**Setting the minimum direct gap of TiCdN2 (R-3m) by way of the biaxial strain in the (0001) plane**

The target for TiCdN2 (R-3m) is a minimum direct gap of 1.195 eV, within 0.004 eV. The setting to find is the biaxial strain in the (0001) plane, and revPBE calculations in Elk are used for it. The geometries used here had been relaxed with PBEsol first. Only a fixed set of settings can be run here: -0.8, 0, +0.8 and +1.6 %.

A first run at 0 % comes out at 1.170 eV. That is too low. One run alone does not tell which way to go, so the next is at +0.8 %. It gives 1.143 eV.

The linear estimate from the last two runs is about −0.74 %. The closest available setting is −0.8 %, and it gives 1.197 eV. Good enough. The search is finished.